**A target minimum direct gap among films with (101) faces**

So here's the problem: of 14 films with (101) faces, which one has a minimum direct gap of 2.51 eV, to within 0.20 eV? We'll compute the minimum direct gap one candidate at a time, with r2SCAN in VASP.

We can start from what earlier calculations tell us, namely the mean nearest-neighbour distance of each candidate:

```
candidate      crystal structure    film  mean nearest-neighbour distance (Å)
NaMgSb(101)               P4/nmm  11.8 Å                               2.9369
PtS(101)                P4_2/mmc   9.0 Å                               2.2718
CaWO4(101)                I4_1/a   4.7 Å                               1.8622
ZnGa2S4(101)               I-42m   9.3 Å                               2.2209
NaReO4(101)               I4_1/a   9.8 Å                               1.8488
ZrGeO4(101)               I4_1/a  13.3 Å                               1.8243
Na4SeS(101)               P4/mmm  11.5 Å                               2.8274
TlS(101)                  I4/mcm   7.7 Å                               2.5814
Hf2N2O(101)               I4/mmm  11.2 Å                               2.0004
RbInTe2(101)              I4/mcm   8.5 Å                               2.9809
MgF2(101)                 rutile  10.3 Å                               1.9426
BaRu2As2(101)             I4/mmm   3.9 Å                               2.5891
TeO2(101)               P4_12_12  12.2 Å                               1.8848
Bi2TeO2(101)              I4/mmm   3.8 Å                               2.3088
```

Earlier results for films with (101) faces show that those with a larger mean nearest-neighbour distance mostly have a smaller minimum direct gap. That gives us a way to choose the next candidate. The first candidate is CaWO4(101), which gives 5.48 eV. The result is above the target, so we pick a crystal with a larger mean nearest-neighbour distance, namely BaRu2As2(101) at 2.5891 Å, and get 0.22 eV. The linear estimate says a mean nearest-neighbour distance of about 2.2726 Å. The best match left is PtS(101), with 2.2718 Å, and it comes out at 0.77 eV. The result is below the target, so we pick a crystal with a smaller mean nearest-neighbour distance, namely TeO2(101) at 1.8848 Å, and get 3.05 eV. A straight line through the last two results puts the target at a mean nearest-neighbour distance of about 1.9765 Å. Of the crystals left, Hf2N2O(101) comes nearest with 2.0004 Å, and it gives 3.17 eV. The rule of thumb doesn't hold for Hf2N2O(101): the result got further from the target, so other things matter besides the mean nearest-neighbour distance. Since that's too high, we look for a larger mean nearest-neighbour distance. For ZnGa2S4(101) the mean nearest-neighbour distance is 2.2209 Å, and the result is 2.54 eV. This result falls within the tolerance, which makes this crystal the one being looked for.